Finding the strain along a shortest lattice vector under uniaxial stress that gives HfSeS (single layer) a chosen minimum direct gap

I want to find the strain along a shortest lattice vector under uniaxial stress at which HfSeS (single layer) has a minimum direct gap of 1.549 eV, within 0.020 eV. For this I use HSE06 in VASP. The crystal structures had been relaxed beforehand with a different method, LDA. For this question I work with the settings -1.6, -0.8, 0, +0.8 and +1.6 % only, because those are the ones at which a run can be done.

I begin at 0 %, which gives 1.455 eV.

That is too low, and a single run does not tell me which way to go, so I try +0.8 % next. This gives 1.549 eV. This is close enough to the target of 1.549 eV, and the search ends after two runs.